Selecting from crystals that contain nickel by transverse speed of sound

The task: find, among 13 crystals that contain nickel, a crystal whose transverse speed of sound equals 1.9 km/s to within 0.1 km/s. PET-OMat-S calculations in UPET 0.3.1 handle one candidate at a time. The table below lists the known mean atomic mass of each candidate.

| candidate | mean atomic mass (u) |
|---|---|
| NiH (rock salt) | 30 |
| Co4NiSi10 (I4/mmm) | 38 |
| V2NiMoSi2 (R3m) | 52 |
| Ni2Pt4SiGe2 (Amm2) | 119 |
| FeNiPdPt (Pmmm) | 104 |
| NiCuRu2 (Pmmm) | 81 |
| Zn4Ni3Cu (I4/mmm) | 63 |
| In3Co2Ni (P-3m1) | 87 |
| AlCoNi (I4mm) | 48 |
| In4Ni (I4_1/a) | 104 |
| Mn2CoNi5 (Pmmm) | 58 |
| NiCu4 (R-3m) | 63 |
| NiCu2Ir (P3m1) | 95 |

Earlier results on crystals that contain nickel guide the search. In that group, crystals whose mean atomic mass is higher mostly have a lower transverse speed of sound.

The first candidate is V2NiMoSi2, and its transverse speed of sound comes out as 2.4 km/s. Too high, so we turn to a higher mean atomic mass and pick NiCuRu2 (81 u). The result is 2.7 km/s. The rule of thumb fails for NiCuRu2: its result moves away from the target. The mean atomic mass is not all that counts, and the search continues. We need a higher mean atomic mass and take Ni2Pt4SiGe2, with 119 u. It returns 1.8 km/s. The result satisfies the target 1.9 km/s, so the search ends here. It takes three runs.